Among 12 crystals of two elements, we search for one whose Fermi velocity is 6.711 ×10⁵ m/s within 0.200 ×10⁵ m/s. The candidates are calculated one by one with PBEsol+SOC, using FLEUR. We took the structures as relaxed with PBE and did not relax them again. Each candidate's mean atomic mass is already available and is shown in the table.

| candidate | structure | mean atomic mass (u) |
|---|---|---|
| WC | WC type | 97.9 |
| InCd | WC type | 113.6 |
| Li3La | Fm-3m | 39.9 |
| TiPd3 | Cu3Au type | 91.8 |
| YTe | rock salt | 108.3 |
| Zr3Hf | Cu3Au type | 113.0 |
| IrSn2 | fluorite | 143.2 |
| LaSc3 | Fm-3m | 68.4 |
| LaTe | rock salt | 133.3 |
| WGe | WC type | 128.2 |
| TiZn3 | Cu3Au type | 61.0 |
| TiMo | Cmmm | 71.9 |

Earlier results suggest a useful rule for crystals of two elements: those with a higher mean atomic mass mostly have a higher Fermi velocity. The search followed this rule.

The search begins with Li3La. Its Fermi velocity is 1.898 ×10⁵ m/s. The last result falls short, so we go to TiPd3, where the mean atomic mass is higher (91.8 u). The calculation gives 2.376 ×10⁵ m/s. The result is below the target. We therefore pick IrSn2, whose mean atomic mass is higher at 143.2 u, and obtain 6.708 ×10⁵ m/s. This is within the tolerance of the target value, so this crystal is the one we wanted and no further candidates need to be checked.